The task is to find, among 10 crystals that contain vanadium, a crystal whose band gap is 2.4 eV to within 0.1 eV. The band gap is computed with PBEsol+U in SIESTA 5.4.2, one crystal after another. Keep in mind that the geometries come from an r2SCAN relaxation carried out beforehand. The table lists the mean atomic mass of the candidates, which is known in advance.

| candidate | structure | mean atomic mass (u) |
|---|---|---|
| V2GaInO8 | P-1 | 34.5 |
| CaNbVO6 | Cm | 31.1 |
| TaVAl2O8 | I-4 | 34.5 |
| CaNbVO6 | P-1 | 31.1 |
| TaNbV2O10 | Pm | 38.3 |
| V2GaBiO8 | P-1 | 42.4 |
| VGa3O7 | R3m | 33.8 |
| BiVO4 | I4_1/a | 54.0 |
| ScTaVAlO8 | I-4 | 36.0 |
| TaNb2VO10 | Pm | 41.3 |

In earlier work on crystals that contain vanadium, crystals with a higher mean atomic mass mostly had a smaller band gap. We rely on this trend, within crystals that contain vanadium, to pick the next candidate.

1. For TaNb2VO10, the first crystal we calculate, the band gap is 1.6 eV.
2. With the value too low, the next choice is VGa3O7, which has a lower mean atomic mass of 33.8 u and gives 3.5 eV.
3. A straight line through the last two results puts the target at a mean atomic mass of about 38.1 u. Of the crystals left, TaNbV2O10 comes nearest (38.3 u), and it gives 0.8 eV.
4. From the last two results, a linear estimate gives a mean atomic mass of about 35.6 u. Among the crystals not yet calculated, ScTaVAlO8 is closest with 36.0 u. Its result is 2.3 eV.

This crystal matches the target of 2.4 eV, and the search ends after four runs.